Calculations with SevenNet-0 in SevenNet 0.13.0 determine the share of Zn replaced by Cd at which Zn3Sb2P4 (P-43m) has a formation energy of 0.150 eV/atom, to within 0.001 eV/atom. Runs are available only at 0, 33.3, 66.7 and 100 %.

First run, at 100 %: 0.186 eV/atom.

Run one sat at the edge of the available settings and came out too high. With one side left to search, 33.3 % is next. Result: 0.150 eV/atom. The target was 0.150 eV/atom. This result is within tolerance, and the search stops here.